## The biaxial strain in the (001) plane at which TiNiSi2 (P4/mmm) reaches the wanted density

I looked for the biaxial strain in the (001) plane at which TiNiSi2 (P4/mmm) has a density of 5.356 g/cm³, within 0.010 g/cm³. The runs used PBEsol in GPAW 26.7.0. Keep in mind that the settings are limited to -2, -1, 0, +1 and +2 %.

I began with a run at -1 %. It came out at 5.475 g/cm³. We are too high at this point. It is known that stretching a crystal usually lowers its density. That points to 0 %, which gives 5.412 g/cm³.

From the last two runs, a linear estimate gives roughly +0.9 %. So I ran +1 %, the nearest setting. That gave 5.351 g/cm³. This lies within the tolerance of the target. The search took three runs.